The question is which of 11 crystals that contain chromium has a density equal to 12.0 g/cm³ to within 0.2 g/cm³. Candidates are calculated one after another with PBEsol, using Quantum ESPRESSO.

The mean atomic mass of each candidate is already known and is listed below.

```
candidate	structure	mean atomic mass (u)
CrN	P6_3/mmc	33.0
CrMo	CsCl type	74.0
MnCr3S4	P2/m	42.4
Sr2CrAuO4	P4/mmm	61.0
Cr4CN3	Cmmm	32.8
CrWN2	P-6m2	66.0
VCr3Si4	R3	39.9
CaCrS4	I4_1/amd	36.7
VCr	P4/mmm	51.5
SrCrO3	cubic perovskite	37.5
Cr6Ge5P	R32	58.8
```

Earlier results for crystals that contain chromium show that those with a higher mean atomic mass mostly have a higher density. This guides the choice of candidates. For SrCrO3, the first crystal calculated, the density comes out as 5.8 g/cm³. The value is too low. CrWN2, with its higher mean atomic mass of 66.0 u, is calculated next and yields 12.0 g/cm³. The value lies within the tolerance around the target of 12.0 g/cm³, so this crystal is the one sought.